# Adjustment of share of Ge replaced by Si to reach a chosen lattice parameter b for TiNiGe (Pnma)

This section determines the share of Ge replaced by Si at which the lattice parameter b of TiNiGe (Pnma) reaches 3.7305 Å, within 0.0050 Å. The answer is obtained from SevenNet-l3i5 calculations in SevenNet 0.13.0. The available runs are restricted to the settings 0, 25, 50, 75 and 100 %.

The search starts at 50 %, where the result is 3.7148 Å. The value is too low, but one run alone does not indicate the direction of change, so a second run follows at 75 %, giving 3.6890 Å.

A straight line through the last two runs reaches the target at about 35 %. The nearest available setting is 25 %, which gives 3.7324 Å. The result agrees with the target of 3.7305 Å within the tolerance, so no further run is needed.

The following table summarises every run in the order in which it was carried out.

| share replaced (%) | b (Å) |
|---|---|
| 50 | 3.7148 |
| 75 | 3.6890 |
| 25 | 3.7324 |